**Locating a wanted mean nearest-neighbour distance among crystals that contain manganese**

Calculations with PET-OMat-S in UPET are used to search 11 crystals that contain manganese for one whose mean nearest-neighbour distance comes to 2.71 Å, allowing a deviation of 0.03 Å, with one candidate calculated at a time. The mean atomic mass of each candidate is already known and is listed in the table below.

| candidate | structure | mean atomic mass (u) |
|---|---|---|
| MnPb | P2_13 | 131.07 |
| Mn2Cu2SbAs | P4mm | 72.27 |
| MnPbS2 | C2/m | 81.56 |
| Ti2MnBe | Heusler | 39.92 |
| TiNbMn2O8 | Cmmm | 31.55 |
| MnZn5Te6 | P3m1 | 95.62 |
| Li2MnF6 | P4_2/mnm | 20.31 |
| Mn3Ni2Pd | P2/m | 64.77 |
| MnCoNiPd | Pmm2 | 69.75 |
| MnNi | R-3m | 56.82 |
| KMnS2 | C2/c | 39.54 |

The choice of candidates is guided by earlier results for crystals that contain manganese, in which the mean nearest-neighbour distance is mostly larger where the mean atomic mass is higher.

Starting with Mn2Cu2SbAs, the calculation gives a mean nearest-neighbour distance of 2.56 Å. Because the value is below the target, MnPbS2 is tried next, since its mean atomic mass of 81.56 u is higher. It returns 2.72 Å. MnPbS2 meets the target with 2.72 Å, and the search ends after two runs.